The question considered here is the strain along [110] under uniaxial stress at which BaSrRu2O6 (P4/mmm) attains a volume per atom of 12.97 Å³, with a tolerance of 0.01 Å³. Calculations with PBE, carried out in Quantum ESPRESSO 7.5, are used to answer it. Calculations are available only at -2, -1, 0, +1 and +2 %.

The search begins at 0 %, where the result is 12.85 Å³. So far the result is too low. It is known that stretching a crystal usually gives it more volume. The search therefore moves to +2 %, and the result there is 12.97 Å³. The result meets the target of 12.97 Å³ within the tolerance, so the search stops after two runs.